A value of the biaxial strain in the (0001) plane is looked for at which the band gap of AlB5N6 (R32) lies within 0.01 eV of 5.91 eV. The calculations are done in GPAW with PBE0@PBE. For the relaxation of the crystal structures, which was done before these calculations, PBE+D3(BJ) had been used. It should be kept in mind that runs are possible at -2, -1, 0, +1 and +2 % and at no other settings.

The first run is made at +2 %, and a value of 5.79 eV is obtained. The search was started at an extreme setting, and the result came out too low. Only one direction is left open. With 0 %, the next run yields 5.91 eV. This is within the tolerance, so the search is complete.